CoPd3Si3Ge (Pm): vary pressure until the lattice parameter c is 6.060 Å (tolerance 0.003 Å). Calculated with optB86b-vdW using VASP. Runs are available only at 0, 2, 4 and 8 GPa.

Initial setting 2 GPa, result 6.076 Å. The result is too high, and pressure usually shortens the lattice parameters. That points to 8 GPa, which was run next and gives 6.030 Å. A line through the last two results gives about 4.1 GPa. Nearest setting is 4 GPa, result 6.059 Å. This is within the tolerance around the target of 6.060 Å, so the search ends here after three runs.

For reference, the runs in the order performed:

```json
[
  {"pressure (GPa)": 2, "c (Å)": 6.076},
  {"pressure (GPa)": 8, "c (Å)": 6.030},
  {"pressure (GPa)": 4, "c (Å)": 6.059}
]
```